For a set of 8 crystals of two elements, the task is to find one with a minimum direct gap of 3.30 eV, within 0.20 eV. Candidates are calculated one by one with HSE06 in the unnamed plane-wave code. The crystal structures had been relaxed with r2SCAN before these calculations. The mean atomic mass is already known for each candidate and is listed in the table below.

\begin{tabular}{lrr}
\hline
candidate & structure & mean atomic mass (u) \\
\hline
InN & wurtzite & 64 \\
TiO2 & P4\_2/nmc & 27 \\
BaO & rock salt & 77 \\
SnO2 & Pbcn & 50 \\
SiO2 & rutile & 20 \\
Y2S3 & P-3m1 & 55 \\
SiO2 & P3\_221 & 20 \\
HfO2 & P2\_1/c & 70 \\
\hline
\end{tabular}

The choice was guided by earlier results for crystals of two elements, among which those with a higher mean atomic mass mostly have a smaller minimum direct gap.

Starting with InN, the calculated minimum direct gap is 0.69 eV.

Because this is too low, we move to a lower mean atomic mass and calculate SnO2, whose mean atomic mass is 50 u. This gives 3.13 eV.

The target is met by SnO2, with 3.13 eV. The search took two runs.